Sifting through crystals that contain zinc for a given effective electron mass

Calculations with PBEsol in GPAW are made one candidate at a time, to find which of 11 crystals that contain zinc has an effective electron mass of 0.09 mₑ, within 0.01 mₑ. The table below lists the band gap of each candidate, taken from earlier calculations.

```
candidate    structure  band gap (eV)
ZnCd7S8           P3m1            1.1
ZnCd2HgS4         Amm2            0.6
Zn2HgSe3          Imm2            0.3
MgZn2Se3         I-4m2            1.6
ZnGeP2           I-42d            1.1
CdZnS2              Pm            1.2
ZnCdHg2S4         Amm2            0.3
MgZnGeSnO6          R3            2.3
Mg2Zn2CdTe5         Pm            1.2
MgZnAs2O7           C2            2.5
ZnAg2SiS4          I-4            1.5
```

Among crystals that contain zinc, a larger band gap has mostly gone together with a larger effective electron mass in earlier results, and that pattern guides the search.

A calculation for MgZnGeSnO6 opens the search and yields 0.25 mₑ. Above the target, then. Next in line is CdZnS2, chosen for its smaller band gap of 1.2 eV, and it gives 0.14 mₑ. By a linear estimate from the last two results, the target lies near a band gap of 0.7 eV. The closest remaining candidate is ZnCd2HgS4, at 0.6 eV, which yields 0.09 mₑ. This is the crystal the search was looking for, found after three runs.